We look for a density of states near the Fermi level of 0.719 states/eV per atom, within 0.020 states/eV per atom, among 11 crystals that contain phosphorus. The candidates are calculated one after the other with PBE, run in CP2K 2026.2. These results rest on structures relaxed with LDA, which is another method than the one used here. The table below gives the mean atomic mass of each candidate, which is known in advance.

```
candidate	structure	mean atomic mass (u)
TaWMoP3	P3m1	92.28
Mo2P2O	R-3m	53.97
VP	NiAs type	40.96
TaNbWP3	P3m1	91.77
NbP	NiAs type	61.94
Ga5AsP2N2	R3m	51.35
TaCrWP3	P3m1	84.95
TaNbAsP	Imm2	94.94
TiP	NiAs type	39.42
HfP	NiAs type	104.73
CrP	NiAs type	41.48
```

Earlier results for crystals that contain phosphorus show that those with a higher mean atomic mass mostly have a lower density of states near the Fermi level. We use this to guide the choice.

The search opens with Mo2P2O, whose density of states near the Fermi level turns out to be 0.551 states/eV per atom.

The result falls short of the target. So we look for a lower mean atomic mass and take VP, with 40.96 u. Its result is 0.601 states/eV per atom.

The value is below the target. We therefore choose TiP, which has a lower mean atomic mass of 39.42 u, and obtain 0.718 states/eV per atom.

The result lies within the tolerance, so we have found the crystal we wanted after three runs.